Target: a formation energy of -2.781 eV/atom, within 0.100 eV/atom. Candidates: 11 crystals of space group I4_1/amd. Method: PBE+U in VASP 6.6.1, one candidate per run.

For each candidate, the known mean atomic mass is given below.

```
candidate  mean atomic mass (u)
Mg2VO4                     23.4
GeFe2O4                    35.5
EuCo9Sn2                   76.6
Mn2Tc2O7                   37.8
GdMgGe2                    81.7
CdNi2O4                    42.0
EuZn3Ru8                   96.4
FeAl2O4                    24.8
MgNi2O4                    29.4
TiFe2O4                    31.9
GdPbBi                    191.1
```

Among crystals of space group I4_1/amd, those with a higher mean atomic mass mostly have a higher formation energy, according to earlier results. The search uses this trend. A first calculation, for EuZn3Ru8, gives 0.101 eV/atom. Since the value is too high, we try Mg2VO4. Its mean atomic mass of 23.4 u is lower. The result is -2.811 eV/atom. This crystal is the one sought, and the search stops.